**GaBN2 (Pmm2): the pressure required for a prescribed minimum direct gap**

For GaBN2 (Pmm2), we searched for the pressure yielding a minimum direct gap of 2.362 eV within 0.008 eV, with each run calculated at the rev-vdW-DF2 level in VASP 6.6.1. Runs can be carried out only at 0, 1.5, 3 and 4.5 GPa, with no intermediate settings.

A first calculation at 1.5 GPa gives a value of 2.308 eV. As the value falls short of the target and one run alone gives no indication of direction, we tried 0 GPa next and obtained 2.248 eV. A straight line through the last two runs reaches the target at about 2.9 GPa. The nearest available setting is 3 GPa, which gives 2.357 eV. Since this is within the tolerance, the search is complete after three runs.